# Search among crystals that contain gallium for a target elastic constant C11

Sought: one of 10 crystals that contain gallium with an elastic constant C11 of 89.09 GPa, within 9.00 GPa. Candidates are calculated one at a time with PBE in Quantum ESPRESSO. Earlier calculations give the formation energy for each candidate, as follows.

| candidate | structure | formation energy (eV/atom) |
|---|---|---|
| GaN | wurtzite | −0.460 |
| ScGaO3 | R32 | −2.600 |
| AlGaInP3 | P3m1 | −0.398 |
| GaSb | wurtzite | −0.152 |
| Ga2PN | P-4m2 | −0.214 |
| YGa2N3 | P-3m1 | −0.460 |
| Al5GaN6 | R3 | −1.229 |
| Ga2AsP | P-4m2 | −0.382 |
| Al2GaSb3 | P3m1 | −0.171 |
| MgGa4CdO8 | F-43m | −1.848 |

Within crystals that contain gallium, earlier results show formation energy and elastic constant C11 mostly moving in opposite directions, a higher formation energy with a lower elastic constant C11. This guides the search. AlGaInP3 is calculated first and gives 132.90 GPa. Too high. Next is a crystal with a higher formation energy: GaSb, at −0.152 eV/atom. It gives 84.18 GPa. That is close enough to the target, and this crystal is the one looked for.